### A search among crystals that contain indium for a given effective electron mass

The target is an effective electron mass of 0.111 mₑ, within 0.010 mₑ. There are 12 crystals that contain indium to choose from. Each is calculated in turn with r2SCAN in VASP.

The minimum direct gap of every candidate is known from earlier calculations. We list them below.

| candidate | structure | minimum direct gap (eV) |
|---|---|---|
| GaInN2 | P-4m2 | 0.6 |
| MgIn4CdS8 | F-43m | 2.2 |
| Al2Ga3InN6 | R3 | 2.5 |
| ScIn3N4 | Cm | 1.1 |
| LiInSe2 | P-4m2 | 1.7 |
| AlGa2In3As6 | Cm | 0.5 |
| AlGaIn2As4 | Cm | 0.7 |
| YAlGaInO6 | R3 | 3.6 |
| Al3InSbP3 | Pmm2 | 1.3 |
| Sr2InPO6 | P4/mmm | 2.5 |
| Al3In2As4P | Cm | 1.6 |
| GaIn4BN6 | Cm | 0.9 |

We choose candidates using a trend in earlier results for crystals that contain indium. In these, the effective electron mass is mostly larger when the minimum direct gap is larger.

We start with Sr2InPO6, which gives 0.317 mₑ. Too high. A crystal with a smaller minimum direct gap is next. AlGaIn2As4 has 0.7 eV and gives 0.051 mₑ. A straight line through the last two results puts the target at a minimum direct gap of about 1.1 eV. Of the candidates left, ScIn3N4 comes nearest, with 1.1 eV. It gives 0.152 mₑ. The last two results, on a straight line, put the target near 0.9 eV in minimum direct gap. The nearest remaining candidate, GaIn4BN6 (0.9 eV), gives 0.112 mₑ. This crystal is the one we looked for. The search ends here.